# The biaxial strain in the (001) plane at which CsCdF3 (cubic perovskite) reaches the target volume per atom

The aim is to find the biaxial strain in the (001) plane at which CsCdF3 (cubic perovskite) has a volume per atom of 16.532 Å³, to within 0.030 Å³. Each run uses LDA in SIESTA 5.4.2. Results can be obtained at -2.4, -1.6, -0.8 and 0 %, but not at intermediate settings.

At 0 %, the starting point, the result is 16.909 Å³. The value so far is too high. Since stretching a crystal usually gives it more volume, the next setting is -1.6 %. It gives 16.553 Å³. The target was 16.532 Å³. This result is within the tolerance, so no further run is needed.